Which share of S replaced by Se gives ZnS (zinc blende) the mean nearest-neighbour distance we want?

For ZnS (zinc blende), which share of S replaced by Se gives a mean nearest-neighbour distance of 2.418 Å, within 0.006 Å? I find out by running rev-vdW-DF2 calculations in CP2K. I can only run the calculations at 0, 25, 50, 75 and 100 %, so the answer must be picked from these settings.

I begin with 0 %, which yields 2.351 Å. My first run already used a setting at one end of the range, and its value came out too low. That leaves only settings on one side, so I try 50 % next. It gives 2.392 Å. I fit a straight line to the last two runs and read off about 82 %. The run at 75 %, the nearest available setting, gives 2.417 Å. The result lies within the tolerance, so I am done after three runs.

I summarize the runs described so far in this table, keeping the order in which they were done.

| share replaced (%) | mean nearest-neighbour distance (Å) |
|---|---|
| 0 | 2.351 |
| 50 | 2.392 |
| 75 | 2.417 |